This protocol describes a search for the thickness of a film with (010) faces at which the ionisation energy of GaAlAs2 (Cm) equals 5.669 eV within 0.020 eV. All runs use HSE06@PBE in GPAW 26.7.0. Before these calculations, all structures were relaxed with r2SCAN. In this protocol, the allowed settings are fixed to 4, 6, 8 and 10 Å. Intermediate settings cannot be run.

Run 1 is made at 8 Å. Result: 5.728 eV.

The value is above the target. A single run does not show the direction, so we try 10 Å next and obtain 5.660 eV. Since this value is within the tolerance, we stop here, after two runs.